This memo describes a search among 11 crystals that contain strontium for a crystal whose maximum zone-centre phonon frequency without LO shift is 317.0 cm⁻¹, within 20.0 cm⁻¹. Each candidate is calculated in turn with LDA in GPAW.

Previous calculations provide the volume per atom for all candidates, summarised here.

```
candidate         structure  volume per atom (Å³)
SrClF          half-Heusler                 21.30
SrCu2Se2             I4/mmm                 18.79
SrF2               fluorite                 15.10
Sr2Hg                I4/mmm                 35.26
CsSrF3     cubic perovskite                 20.15
SrZnAsF              P4/nmm                 17.90
SrScGeH               P-6m2                 19.52
SrHg              CsCl type                 28.84
SrSe              rock salt                 28.85
SrZrN2                 R-3m                 13.88
SrHfN2                 R-3m                 13.67
```

Since earlier results for crystals that contain strontium mostly pair a larger volume per atom with a lower maximum zone-centre phonon frequency without LO shift, the volume per atom of each candidate serves as a guide to its maximum zone-centre phonon frequency without LO shift.

We start with SrCu2Se2, which gives 194.8 cm⁻¹.

This is too low, so the next candidate has a smaller volume per atom: SrF2, whose volume per atom is 15.10 Å³. It gives 303.1 cm⁻¹.

The result lies within the tolerance, which makes this the crystal the search set out to find.